Finding the strain along [1-100] under uniaxial stress at which CdTe (wurtzite) reaches a target uniaxial stress

We sought the strain along [1-100] under uniaxial stress at which the uniaxial stress of CdTe (wurtzite) reaches 0.415 GPa, within 0.040 GPa, using PBEsol calculations in VASP 6.6.1. Only the settings -1, -0.5, +0.5 and +1 % are accessible in the present set of runs.

We started at -1 %, which gives -0.386 GPa. At this stage the result was too low. It is known that more stretching needs more tensile stress, so +0.5 % was chosen next, giving 0.191 GPa.

Linear estimation from the last two results places the target near +1.08 %, so we ran +1 %, which yields 0.387 GPa. Since this result is within the tolerance, no further runs were needed. In total, the search took three runs.

The runs described above are listed below in the order in which they were performed.

| strain (%) | uniaxial stress (GPa) |
|---|---|
| -1 | -0.386 |
| 0.5 | 0.191 |
| 1 | 0.387 |